# Cs2Pb2Br3Cl3 (P-4m2): setting the volume per atom by biaxial strain in the (001) plane

Sought here is the biaxial strain in the (001) plane that gives Cs2Pb2Br3Cl3 (P-4m2) a volume per atom of 37.3 Å³ within 0.1 Å³. The values come from PBEsol in VASP. Runs are possible only at -1, 0, +1 and +2 %.

The search begins at 0 %, with a result of 38.0 Å³. So far the result is too high. Because stretching a crystal usually gives it more volume, the search turns to −1 %. The run there gives 37.3 Å³. This falls within the tolerance, so the search for 37.3 Å³ ends with two runs.